For ZrGeO4 (I4_1/a), I want to know at which biaxial strain in the (001) plane the strain normal to the plane equals −0.905 % to within 0.100 %. I run LAMMPS with rigid-ion Morse at a series of settings to find out. Runs are possible only at -1.5, -0.75, +0.75 and +1.5 %, so the answer has to come from these settings.

At −0.75 % I get 0.503 %. The value so far was too high. Since a crystal that is stretched in a plane usually gets thinner across it, I moved to +0.75 %, on the side this points to, and obtained −0.492 %. Fitting a line to the last two runs puts the target at about +1.37 %, so I went to +1.5 % as the nearest setting. It gives −0.975 %. With that, the target of −0.905 % is met within the tolerance, after three runs in total.